**Pressure and the Fermi velocity of ScCu2 (I4/mmm)**

At which pressure does the Fermi velocity of ScCu2 (I4/mmm) reach 5.13 ×10⁵ m/s, within 0.01 ×10⁵ m/s? Calculations with PBEsol in VASP answer this. The calculations can be done at 0, 2.5, 5 and 10 GPa only.

A first run at 0 GPa gives 5.00 ×10⁵ m/s. The search started from an extreme setting. That run gave a value that was too low. All remaining settings therefore lie on one side. The next choice was 5 GPa, which gave 5.07 ×10⁵ m/s. By a linear estimate from the last two runs, the target lies near 9.3 GPa. The closest setting is 10 GPa. Its result is 5.13 ×10⁵ m/s. The value falls within the tolerance. The search took three runs in all.

The table shows the full set of runs in their original order.

```
pressure (GPa)	mean Fermi velocity (×10⁵ m/s)
0	5.00
5	5.07
10	5.13
```